**The formation energy of crystals that contain magnesium: selection of a crystal with the wanted value**

The formation energy is calculated with PBE in VASP for one candidate at a time, until one of 11 crystals that contain magnesium gives -0.3263 eV/atom within 0.0800 eV/atom.

Earlier calculations give the following values of mean nearest-neighbour distance for the candidates.

```
candidate   structure  mean nearest-neighbour distance (Å)
Mg2ZnCdTe4         Cm                                2.756
MgGeSn2O6          R3                                2.095
MgOsO3            R-3                                1.998
Mg3Zn2O5         C2/m                                2.129
MgIn2SnO6       P-6m2                                2.055
MgCo4Ge         P-6m2                                2.404
MgCu2O4        spinel                                1.993
MgCd3        P6_3/mmc                                3.131
Mg3ZnS4         P-43m                                2.411
MgNi2Sn       Heusler                                2.676
Mg2TiSiO6          Cm                                1.846
```

The choice is guided by a trend seen in earlier results for crystals that contain magnesium: the mean nearest-neighbour distance and the formation energy mostly rise together.

For MgIn2SnO6, the first candidate, the formation energy comes out as -1.6617 eV/atom.

The result is too low. MgNi2Sn, whose mean nearest-neighbour distance is larger at 2.676 Å, follows and gives -0.2830 eV/atom.

The crystal sought is thus identified after two runs.